The task is set for Hf2N (rutile). At which biaxial strain in the (001) plane does its density come to 13.057 g/cm³, within 0.030 g/cm³? Calculations with SevenNet-l3i5 in SevenNet 0.13.0 are used to answer this. No settings other than 0, +1.2, +2.4 and +3.6 % can be used for the runs.

A first run at 0 % gives 13.226 g/cm³. +2.4 % is chosen next. The reason is that the current value is too high and stretching a crystal usually lowers its density. The run at +2.4 % gives 12.889 g/cm³.

A straight line through the last two runs reaches the target at about +1.2 %. The nearest available setting is +1.2 %. It gives 13.057 g/cm³. This is within the tolerance, and the search ends.

The runs are collected in the table below. They are given in the order in which they were carried out.

```
strain (%)  density (g/cm³)
0                    13.226
2.4                  12.889
1.2                  13.057
```